The biaxial strain in the (0001) plane at which SiC (P6_3mc) reaches a target band gap

For SiC (P6_3mc), we search for the biaxial strain in the (0001) plane that gives a band gap of 2.41 eV within 0.01 eV. The calculations use r2SCAN in VASP. The available settings are -2.4, -1.6, -0.8 and 0 %, and no others.

The first run, at -1.6 %, gives 2.49 eV.
The value is too high. With only one run we cannot tell the direction, so we try 0 % as well and obtain 2.61 eV.
From a linear estimate through the last two runs, the target lies at about -2.67 %. The closest setting we can use is -2.4 %, which gives 2.41 eV.
This lies within the tolerance of the target, so the search ends.